At which strain along [100] under uniaxial stress does the mean nearest-neighbour distance of NbAlRu2 (P4/mmm) reach 2.6797 Å, within 0.0008 Å? Calculations with PBE in VASP 6.6.1 answer this. The available settings are limited to -1.2, 0, +1.2 and +2.4 %.

A first calculation at −1.2 % yields 2.6636 Å. It is known that stretching a crystal usually moves its atoms apart. The value so far being too low, +1.2 % was chosen next and gave 2.6742 Å. A linear estimate from the last two results puts the target near +2.4 %. The closest setting is +2.4 %, which gives 2.6797 Å. This meets the target of 2.6797 Å within the tolerance, and the search stops after three runs.

All runs are listed below in the order in which they were carried out.

| strain (%) | mean nearest-neighbour distance (Å) |
|---|---|
| −1.2 | 2.6636 |
| 1.2 | 2.6742 |
| 2.4 | 2.6797 |